# Matching a target minimum direct gap in BaSrZr2O6 (Fm-3m) through the pressure

Here the goal is a minimum direct gap of 5.247 eV for BaSrZr2O6 (Fm-3m), within 0.008 eV, and the setting to vary is pressure. All runs use HSE06@PBE in GPAW 26.7.0. Before these runs, all structures were relaxed with PBEsol. The available runs are at 0, 4, 8 and 16 GPa, and computing at any other setting was not possible.

At 16 GPa, the first calculation comes out at 5.317 eV. With the first run at the end of the range already too high, the search could only move one way. Running 8 GPa gave 5.242 eV. That matches 5.247 eV within tolerance, so the search is done. To hit 5.247 eV exactly, interpolation between runs suggests about 8.53 GPa.